Using VASP 6.6.1 with PBE, we search for the biaxial strain in the (001) plane at which the mean nearest-neighbour distance of ScGaN2 (P4/mmm) equals 2.150 Å, allowing 0.003 Å. Runs can be performed at 0, +1.5, +3 and +4.5 %, but not at any intermediate setting.

The first calculation, at 0 %, yields 2.207 Å.

Starting from an extreme setting, the first result came out too high. This leaves the settings on one side only, and the next run, with +1.5 %, yields 2.197 Å.

We moved in the right direction but fell short, and try +3 % next. It gives 2.173 Å.

Fitting a straight line to the last two runs gives about +4.4 %. Running at +4.5 %, the nearest setting, yields 2.151 Å.

The result falls within the tolerance, and no further runs are needed.

Here is the full list of runs, in the same order as they were made.

```
strain (%)	mean nearest-neighbour distance (Å)
0	2.207
1.5	2.197
3	2.173
4.5	2.151
```